Aim: find the share of Pb replaced by Ba at which PbF2 (fluorite) has a Debye temperature of 265 K, within 3 K. Method: PBEsol, run in Quantum ESPRESSO. Runs are possible only at 0, 25, 50, 75 and 100 %.

The search begins at 0 %, which gives 227 K. 50 % comes next and gives 249 K. The opening run, made at the end of the range, came out too low, which left only one direction to search. A straight line through the two latest points meets the target at roughly 86 %. Next is 75 %, the nearest available, giving 263 K. That is within the tolerance, so the search ends here.